## Among crystals of space group R-3m: finding a crystal with a given linear thermal expansion coefficient at 300 K

The task was to find a crystal with a linear thermal expansion coefficient at 300 K of 22.7 ×10⁻⁶/K, within 0.6 ×10⁻⁶/K, among 10 crystals of space group R-3m. Calculations used PET-OMAD-S in UPET 0.3.1, one crystal after another.

Each candidate had a shear modulus from previous calculations. These values are listed below.

| candidate | shear modulus (GPa) |
|---|---|
| Zr2VB6 | 205 |
| Al2SbP | 35 |
| YTlSe2 | 23 |
| NaInO2 | 57 |
| Ti2VB6 | 246 |
| Hf2VB6 | 212 |
| ScZr2B6 | 201 |
| Lu2YB6 | 151 |
| ZrAl2B6 | 140 |
| KYO2 | 52 |

Among crystals of space group R-3m, a higher shear modulus had mostly gone with a smaller linear thermal expansion coefficient at 300 K in earlier results. We used this to choose.

First came Zr2VB6. Its linear thermal expansion coefficient at 300 K was 5.8 ×10⁻⁶/K.

The value fell short, so we moved to a lower shear modulus. Al2SbP, at 35 GPa, gave 20.6 ×10⁻⁶/K.

Below the target. A crystal with a lower shear modulus was needed. We took YTlSe2 (23 GPa), which gave 22.5 ×10⁻⁶/K.

YTlSe2 met the target with 22.5 ×10⁻⁶/K. We stopped after three runs.